Among 13 crystals that contain tellurium, one is sought whose Young's modulus is 160.61 GPa, within 4.00 GPa. Each candidate is calculated in turn, using MACE-MPA-0 in MACE 0.3.16.

For each candidate, the mean nearest-neighbour distance is already known from earlier calculations. The following table gives these values.

| candidate | mean nearest-neighbour distance (Å) |
|---|---|
| Zn4TeSeS2 (Pmm2) | 2.45 |
| Co2Te3 (R-3) | 2.58 |
| Li2HgSiTeSe3 (P1) | 2.45 |
| Mg8Hg4TeSe4S7 (P3m1) | 2.55 |
| Cd3Te2S (I-4m2) | 2.74 |
| TiTeO4 (Cmmm) | 2.03 |
| Na6Te5O (P31m) | 2.69 |
| ZnPbTe2 (R-3m) | 3.01 |
| Ni2CuTe4 (spinel) | 2.57 |
| Mg4TeS3 (Amm2) | 2.52 |
| Na8TeSeO10 (P1) | 2.08 |
| CdHgTeSe (I-4m2) | 2.76 |
| TiRuTe (half-Heusler) | 2.67 |

For crystals that contain tellurium, a larger mean nearest-neighbour distance mostly goes with a lower Young's modulus. The search uses this as a guide.

The search begins with Ni2CuTe4, which gives 58.43 GPa. This falls short of the target. The next crystal, TiTeO4, has a smaller mean nearest-neighbour distance of 2.03 Å. Its result is 161.85 GPa. The value is close enough to 160.61 GPa. This crystal is therefore the answer.